r2SCAN calculations in VASP are used to find the pressure at which Al2BN3 (P6_3mc) has a lattice parameter c of 14.223 Å, to within 0.009 Å. The available settings are 0, 4, 8 and 12 GPa, and no runs can be made at other values.

First run at 0 GPa: 14.293 Å. The value so far is too high. Since pressure usually shortens the lattice parameters, the next setting is 8 GPa, which gives 14.167 Å. The last two points put the target near 4.4 GPa on a straight line. Run at 4 GPa, the nearest available, gives 14.228 Å. This is within the tolerance, so the search ends.